### La2VRuO6 (P4/mmm): pressure required for a given lattice parameter a

The pressure at which the lattice parameter a of La2VRuO6 (P4/mmm) equals 3.9750 Å, to within 0.0030 Å, is found by calculations in SevenNet 0.13.0 with SevenNet-l3i5. Only the following settings are available for calculation: 0, 2.5, 5 and 7.5 GPa.

The search begins at 2.5 GPa, where the value is 3.9861 Å.

With the value too high, the next setting is chosen on the side indicated by physics: pressure usually shortens the lattice parameters. This gives 7.5 GPa, with the result 3.9529 Å.

A straight line through the last two runs reaches the target at about 4.2 GPa. The nearest available setting is 5 GPa, which gives 3.9688 Å.

Between 2.5 GPa and 5 GPa there is no further setting, and the target 3.9750 Å falls between their results. Neither is within the tolerance. The best available setting is 5 GPa, which gives 3.9688 Å. Interpolating linearly gives an estimate of about 4.1 GPa.

For reference, the runs are tabulated here in the order in which they were carried out.

```
pressure (GPa)   a (Å)
2.5             3.9861
7.5             3.9529
5               3.9688
```